Using ABINIT at the PBE level, we calculate the band gap of 10 crystals of four elements one at a time until a value of 0.6 eV, within 0.1 eV, is found. The table below lists the previously known mean atomic mass of each candidate.

| candidate | mean atomic mass (u) |
|---|---|
| CaCdC2O6 (R-3) | 27.25 |
| Ca4SnPbO8 (P2/m) | 43.87 |
| CdSnSeS (P4/mmm) | 85.54 |
| MgSnSeS (R3m) | 63.51 |
| Y2MgAu2Sn (P3m1) | 119.13 |
| Li4SnS3O (Cmc2_1) | 28.74 |
| AlGa2Sb2As (P3m1) | 80.81 |
| BaCaHf2O6 (Fm-3m) | 63.04 |
| Cs4BiSbCl12 (P-3m1) | 71.54 |
| GaBPN (P3m1) | 31.38 |

In the case of crystals of four elements, earlier work shows that a higher mean atomic mass is largely associated with a smaller band gap, and the search is steered accordingly.

We begin with CdSnSeS, for which the band gap is 0.0 eV.

Since the result lies below the target, the next candidate should have a lower mean atomic mass. The choice is Cs4BiSbCl12 (71.54 u), giving 0.3 eV.

The last two results, joined by a straight line, point to a mean atomic mass of about 57.54 u. Among the candidates left, BaCaHf2O6 is nearest, with 63.04 u, and gives 3.7 eV.

A linear estimate based on the two latest results gives a mean atomic mass of about 70.79 u. The closest remaining crystal, MgSnSeS (63.51 u), yields 0.5 eV.

MgSnSeS meets the target with 0.5 eV, after four runs.